For SiSnPb4 (P3m1) we seek the pressure that brings its volume per atom to 34.243 Å³, allowing a tolerance of 0.200 Å³. The calculations are run with PBE in VASP. Only the settings 0, 1.5, 3 and 4.5 GPa can be computed. Intermediate values are not available.

Starting at 0 GPa, the result is 38.271 Å³. It is known that pressure lowers the volume per atom. With the present result too high, that points us towards 1.5 GPa, and the calculation there gives 36.578 Å³.

From a linear estimate, about 3.6 GPa should hit the target. The closest available setting is 3 GPa, and its result is 35.231 Å³. A straight line through the last two runs reaches the target at about 4.1 GPa. The nearest available setting is 4.5 GPa, which gives 34.115 Å³. This meets the target of 34.243 Å³ within the tolerance, and the search ends after four runs.

Collecting the runs together in the order in which they were made gives the following table.

```
pressure (GPa)  volume per atom (Å³)
0                             38.271
1.5                           36.578
3                             35.231
4.5                           34.115
```